At which strain along [001] under uniaxial stress does V2ZnO6 (C2/m) have a band gap of 2.50 eV, within 0.01 eV? To be answered by r2SCAN calculations in VASP. Runs are available only at -2, -1, 0, +1 and +2 %.

Start at 0 %. Result: 2.46 eV. Low by more than the tolerance. Second point at -2 %: 2.36 eV. A line through the last two results gives about +0.8 %. Nearest setting is +1 %, result 2.50 eV. The result is close enough to 2.50 eV. Search ends.